**A target density among crystals of four elements**

Among 9 crystals of four elements, which one has a density of 7.2 g/cm³, within 0.1 g/cm³? We calculate the density one candidate at a time with PBE in the unnamed code.

For every candidate the mean atomic mass is already known, and here it is:

| candidate | structure | mean atomic mass (u) |
|---|---|---|
| TiNb3Ru5W | Pm | 101.6 |
| Co3RuSi3Ge | R3 | 54.3 |
| ZrHfTiO6 | Imm2 | 46.0 |
| CdSnPb4Te6 | P-3m1 | 152.1 |
| CdAg2IN | P4/mmm | 93.8 |
| Na4Li2MnCl8 | I4/mmm | 29.6 |
| ZrHfTi2S8 | Amm2 | 51.8 |
| ZrTiCr2Fe2 | Amm2 | 59.1 |
| ScZnTlO4 | R3m | 54.1 |

So, going by earlier results for crystals of four elements, a higher mean atomic mass mostly means a higher density, and that is how the candidate is chosen.

1. First up is Co3RuSi3Ge, which gives 7.6 g/cm³.
2. The value lies above the target. A crystal with a lower mean atomic mass should help, so ZrHfTiO6 (46.0 u) is next, giving 7.2 g/cm³.

This is the one we wanted, and the search ends after two runs.